**The maximum zone-centre phonon frequency without LO shift of MgAuSn (half-Heusler) as a function of pressure: locating the target**

This part of the work searches over pressure for MgAuSn (half-Heusler) until its maximum zone-centre phonon frequency without LO shift matches 196 cm⁻¹ to within 2 cm⁻¹, using PBE calculations in VASP 6.6.1. Runs are only possible at 0, 1.5, 3, 4.5 and 6 GPa.

The first run, at 3 GPa, gives 213 cm⁻¹. Too high so far. To see which way the value moves, we ran a second point at 6 GPa and got 227 cm⁻¹. A linear estimate from the last two runs points to about −0.6 GPa. The nearest available setting is 0 GPa, and it gives 195 cm⁻¹. With that inside the tolerance, we can stop. The search used three runs altogether.

The table below lists every run described above, in the order in which it was done.

\begin{tabular}{lr}
\hline
pressure (GPa) & max. phonon at Γ, no LO shift (cm⁻¹) \\
\hline
3 & 213 \\
6 & 227 \\
0 & 195 \\
\hline
\end{tabular}